We look for the strain along [001] under uniaxial stress that gives Zr2Ti3N5 (C2/m) a density of 6.08 g/cm³, within 0.01 g/cm³. Each run is a PBE calculation in VASP 6.6.1. Only the settings -2.4, -1.2, 0, +1.2 and +2.4 % can be used for the runs.

The search starts at 0 %, with a result of 6.14 g/cm³. The value so far is too high. Since stretching a crystal usually lowers its density, we move to +1.2 %. It gives 6.11 g/cm³. From the last two runs, a straight line points to about +2.4 %. We use +2.4 %, the nearest available setting. The result is 6.08 g/cm³. This is close enough to 6.08 g/cm³. We stop after three runs.